The task is to find, among 12 crystals of four elements, a crystal with a mean nearest-neighbour distance of 1.9636 Å, within 0.0300 Å. Each candidate is calculated in turn with SevenNet-l3i5 in SevenNet. Here are the candidates together with their known mean atomic mass.

| candidate | mean atomic mass (u) |
|---|---|
| HfTi2WSi4 (Pmm2) | 71 |
| Sc2GeTe3Se (Imm2) | 89 |
| HfNbW2N4 (P3m1) | 87 |
| Zr2SiGeO8 (Cmmm) | 34 |
| CaCoAgAs2 (I-4m2) | 71 |
| ZnGaPS (R3m) | 50 |
| Si2SnCO8 (C2) | 26 |
| Al2GaInN4 (P3m1) | 37 |
| BaSrNF (R3m) | 64 |
| CaZrCuO4 (I4mm) | 37 |
| Co2NiPdP2 (P-62m) | 57 |
| NaLiTa2O6 (R3) | 49 |

Earlier results give us a hint for crystals of four elements. Those whose mean atomic mass is higher mostly have a mean nearest-neighbour distance that is larger, so we pick candidates with that in mind. For Si2SnCO8, the first candidate, we obtain 1.5653 Å. Since the result is below the target, we pick a crystal with a higher mean atomic mass, namely NaLiTa2O6 (49 u). It gives 2.0042 Å. We need to come down, so we try a lower mean atomic mass: Al2GaInN4 at 37 u, which gives 1.9453 Å. This is close enough, so the search ends with this crystal after three runs.